Which of 10 films that contain oxygen has an electron affinity of 6.0 eV, within 0.1 eV? The candidates are calculated one by one with LDA in SIESTA. The calculations were performed on structures relaxed beforehand with PBEsol. Values of the band gap, known from earlier calculations, are tabulated below for all candidates.

```
candidate        crystal structure    film  band gap (eV)
MgAlGaO4(11-20)                R3m   4.7 Å            2.7
Mg4ZnO5(010)                  Immm   8.4 Å            3.0
NbGaO4(100)                   C2/m  17.9 Å            3.2
HfSnO4(010)                   Cmmm  13.6 Å            1.6
MgV2O6(110)                   C2/m   9.8 Å            2.4
ZrHfO4(110)                 I4_1/a   7.1 Å            3.4
Y2Si2O7(110)                  C2/m  16.1 Å            4.3
NbVO5(010)                      Cm   3.7 Å            2.2
Al4SiO8(001)                  C2/m  14.8 Å            2.5
MgGeO3(0001)                   R-3  13.8 Å            3.8
```

Earlier results for films that contain oxygen show that those with a larger band gap mostly have a smaller electron affinity. This guides the choice of candidates. For NbVO5(010), the first candidate, the calculated electron affinity is 4.9 eV. Since the value is too low, a candidate with a smaller band gap follows, namely HfSnO4(010) with 1.6 eV. The calculation gives 6.0 eV. The result matches the target of 6.0 eV, so this is the crystal that was looked for.